For 10 crystals that contain oxygen, the aim was to find one with a mean nearest-neighbour distance of 2.059 Å, within 0.010 Å. The mean nearest-neighbour distance was obtained one candidate at a time, with LDA in VASP 6.6.1. For each candidate, the mean atomic mass, which was known beforehand, is given in the following table.

| candidate | structure | mean atomic mass (u) |
|---|---|---|
| SiGeSn2O8 | Immm | 39 |
| AlPO4 | C222_1 | 20 |
| LuYO3 | R-3c | 62 |
| AlGaIn2O6 | Cm | 42 |
| LaMg2TaO6 | C2/m | 46 |
| LaLuSc2O6 | P-3m1 | 50 |
| Hf2TiMoO8 | Pmm2 | 52 |
| SiGeO4 | Pmn2_1 | 27 |
| ZrHf2NbO8 | Pmm2 | 56 |
| TaAlGe2O6 | Fm-3m | 45 |

For crystals that contain oxygen, a higher mean atomic mass has been found in earlier results to go mostly with a larger mean nearest-neighbour distance. The choice was guided by this. The search was started with AlGaIn2O6, which gave 1.911 Å. Too low, so the search moved to a higher mean atomic mass, choosing Hf2TiMoO8 at 52 u. It gave 2.006 Å. The last two results, joined by a straight line, reach the target at a mean atomic mass of about 58 u. The candidate nearest to this, ZrHf2NbO8 (56 u), gave 2.053 Å. The target of 2.059 Å is met within the tolerance, so this crystal is the one that was sought.